This study addressed the strain along [1-100] under uniaxial stress required for a density of 11.065 g/cm³ in WMo3N4 (P-3m1), within 0.010 g/cm³. The density was calculated with PET-MAD-S 1.6 using UPET 0.3.1. Only the settings -2, -1, 0, +1 and +2 % were available for the calculations.

At 0 %, the initial run resulted in 10.964 g/cm³. The next step followed from the fact that stretching a crystal usually lowers its density. Given that the value so far was too low, -1 % was evaluated and produced 11.014 g/cm³. A linear estimate from the last two runs placed the target near -2.0 %. The run at -2 %, the closest available setting, yielded 11.066 g/cm³. The result was accordingly accepted as matching the target of 11.065 g/cm³, and the search was stopped.